### Screening crystals that contain tellurium for a wanted band gap

Which of 12 crystals that contain tellurium has a band gap of 1.622 eV, within 0.040 eV? The band gap is calculated with PBE0@PBE in GPAW, one candidate at a time. Structures: relaxed with PBE before these calculations.

Known mean atomic mass of each candidate:

\begin{tabular}{lrr}
\hline
candidate & structure & mean atomic mass (u) \\
\hline
Cs2TeSe2 & Cmc2\_1 & 110 \\
Pb8Te3Se4S & P3m1 & 149 \\
TeO2 & P4\_12\_12 & 53 \\
Cd5HgTe6 & P3m1 & 127 \\
Zn4TeSe3 & P-43m & 78 \\
InAgTeS & Cc & 96 \\
Pb6Te3Se2S & C2 & 151 \\
Cd6Te5Se & P31m & 116 \\
Ga4Tl4Te6SeS & Amm2 & 123 \\
Zn3CdTeSe3 & Pmm2 & 84 \\
MgZnCdTe3 & P3m1 & 97 \\
Cd3TeSeS & Imm2 & 96 \\
\hline
\end{tabular}

The choice is guided by earlier results for crystals that contain tellurium: a higher mean atomic mass mostly means a smaller band gap.

Start with Cd6Te5Se: 1.926 eV. The result is too high. Ga4Tl4Te6SeS, with the higher mean atomic mass of 123 u, follows and gives 1.644 eV. This crystal is therefore the answer, found after two runs.